Goal: the pressure at which the maximum zone-centre phonon frequency without LO shift of NiRuSi2 (P4/mmm) reaches 460.63 cm⁻¹, within 0.90 cm⁻¹. Calculations with PBEsol in Quantum ESPRESSO answer this. At present, runs can be done only at 0, 1.5, 3 and 6 GPa.

Starting at 0 GPa gives 450.39 cm⁻¹. Result of the first run: too low, at the end of the range of settings. The search therefore continues on the one remaining side, with 1.5 GPa, which gives 454.91 cm⁻¹. The last two runs, joined by a straight line, point to about 3.4 GPa. The nearest setting available is 3 GPa, which gives 460.13 cm⁻¹. This meets the target: 3 GPa, with 460.13 cm⁻¹, after three runs.